Goal: find the thickness of a film with (001) faces at which the mean nearest-neighbour distance of CaMgSi (Pnma) reaches 2.73 Å, within 0.01 Å. Calculations with PET-OMat-S in UPET. The grid of settings is fixed at 4.1, 8.2, 12.4 and 16.5 Å, so every run has to use one of these.

The first calculation, at 8.2 Å, returns 2.76 Å. Above target. One run does not show which way to go, so 16.5 Å is tried next: 2.81 Å.

The result moved away from the target, so 4.1 Å, on the other side, is next: 2.73 Å. This result is close enough to 2.73 Å, and the search ends.